We searched 12 crystals of space group R3m that contain sulfur for one with a mean nearest-neighbour distance of 2.4438 Å, within 0.0200 Å. Each candidate was calculated in turn with r2SCAN+rVV10 in VASP. For each candidate, the table gives the known mean atomic mass.

| candidate | mean atomic mass (u) |
|---|---|
| Zn3CdSeS3 | 60.46 |
| GaInS2 | 62.17 |
| InGe2SbS5 | 60.24 |
| HgPbS2 | 117.98 |
| BiAsTe2S | 114.23 |
| Sb2TeSeS | 96.43 |
| NbS2 | 52.34 |
| ScBiTe2S | 108.24 |
| WS2 | 82.65 |
| ScSbTe2S | 90.80 |
| TaS2 | 81.69 |
| SbAsTe2S | 96.79 |

Earlier results for crystals of space group R3m that contain sulfur show that those with a higher mean atomic mass mostly have a larger mean nearest-neighbour distance. We used this to guide the choice.

The first candidate is BiAsTe2S. Its mean nearest-neighbour distance is 2.8820 Å. The value is too high. The next candidate, GaInS2, has a lower mean atomic mass of 62.17 u and gives 2.4301 Å. The result is within the tolerance, so the search ends with this crystal after two runs.